## Which strain along [001] under uniaxial stress gives the wanted volume per atom for AgMo (Cmmm)

I want the strain along [001] under uniaxial stress at which the volume per atom of AgMo (Cmmm) reaches 16.541 Å³, within 0.010 Å³. I calculate it with PBE in VASP. I have no settings other than -1, 0, +1 and +2 % to work with.

I start at +2 %. It gives 16.608 Å³.

Current result: too high. Because stretching a crystal usually gives it more volume, the next setting is +1 %. It gives 16.542 Å³.

That is within the tolerance, so I stop here.